### Volume per atom of Hf2TaNbC4 (C2/m) as a function of biaxial strain in the (001) plane

Search for the biaxial strain in the (001) plane that brings the volume per atom of Hf2TaNbC4 (C2/m) to 11.36 Å³, within 0.05 Å³. The values are calculated with MACE-MPA-0 in MACE 0.3.16. The set of possible settings is fixed. It consists of -3, -1.5, 0, +1.5 and +3 %.

Start at +1.5 %. Result: 12.08 Å³.
Because stretching a crystal usually gives it more volume and the current value is too high, the next setting to try is -1.5 %. This yields 11.58 Å³.
Draw a straight line through the last two results. It meets the target at roughly -2.8 %. Next run: -3 %, giving 11.33 Å³.
That meets the tolerance, and the search stops after three runs.